### Workflow record: lattice parameter a of Pt2Si (P-62m) controlled by share of Si replaced by Ge

The aim was to find the share of Si replaced by Ge at which the lattice parameter a of Pt2Si (P-62m) reached 6.479 Å, within 0.010 Å. Calculations with r2SCAN in GPAW were used to answer this. The set of settings at which runs could be made was restricted to 0, 33.3, 66.7 and 100 %.

A first calculation was made at 33.3 %. The result was 6.540 Å. As the value exceeded the target and one run could not show the direction, a second run was made at 66.7 %. It returned 6.633 Å. Following a straight line through the last two points, the target was expected at about 11 %. The next run, at 0 %, gave 6.484 Å. The result lay close enough to the target of 6.479 Å, so the search stopped here.